At which strain along [100] under uniaxial stress would the volume per atom of Si4GeSnN8 (Pm) come to 11.677 Å³, within 0.006 Å³? We answered this with PBEsol runs in VASP 6.6.1. Runs were possible only at -1, -0.5, 0, +0.5 and +1 %.

We started at 0 %, which gave 11.650 Å³.
So far the value had been too low. As stretching a crystal usually gives it more volume, the search continued at +0.5 %, where the result was 11.679 Å³.
At +0.5 %, with 11.679 Å³, the target of 11.677 Å³ was met. The search took two runs.
Between the runs, interpolation gave about +0.466 % for exactly 11.677 Å³.